The search covers 8 crystals of space group Pmmm. The goal is a net spin moment per atom within 0.1 μB of 0.8 μB, computed with LDA in SIESTA 5.4.2 for one candidate after another. The calculations start from structures that had already been relaxed with PBE.

Known densities of states near the Fermi level from earlier calculations, one per candidate:

| candidate | DOS within 0.2 eV of the Fermi level (states/eV per atom) |
|---|---|
| Fe3Ni3Si2 | 0.70 |
| MnNi2Pt | 1.41 |
| Co2PdPt | 1.31 |
| CoPdPtRu | 1.68 |
| CoCuPt2 | 0.97 |
| Fe2PdPt | 0.70 |
| Ni5Pt | 1.74 |
| Ni2CuIr | 1.52 |

Among crystals of space group Pmmm, a higher density of states near the Fermi level has mostly gone with a smaller net spin moment per atom in earlier results, and the search uses this.

1. We begin with Ni5Pt. Its net spin moment per atom comes out as 0.6 μB.
2. The value is too low. Moving to a lower density of states near the Fermi level, we take Ni2CuIr, whose density of states near the Fermi level is 1.52 states/eV per atom, and obtain 0.0 μB.
3. The rule of thumb fails for Ni2CuIr, whose result is further from the target. Since the density of states near the Fermi level does not tell the whole story, the search continues. To raise the value, the next choice has a lower density of states near the Fermi level: Fe3Ni3Si2, with 0.70 states/eV per atom, giving 0.8 μB.

With this result, the crystal fits the target of 0.8 μB, and no further candidates are needed. The search took three runs.